## In2Cu2TeS3 (C2): pressure required for a given lattice parameter b

We look for the pressure at which In2Cu2TeS3 (C2) has a lattice parameter b of 5.668 Å, within 0.004 Å. The runs use MACE-MPA-0+D3(BJ) in MACE 0.3.16. Only the following settings are available for calculation: 0, 1, 2, 3 and 4 GPa.

A first calculation at 3 GPa returns 5.654 Å. With the value too low, the next setting is chosen on the side indicated by physics: pressure usually shortens the lattice parameters. This gives 2 GPa, with the result 5.670 Å. This meets the target 5.668 Å within the tolerance. The search ends, having taken two runs. Interpolation between the runs gives about 2.12 GPa for exactly 5.668 Å.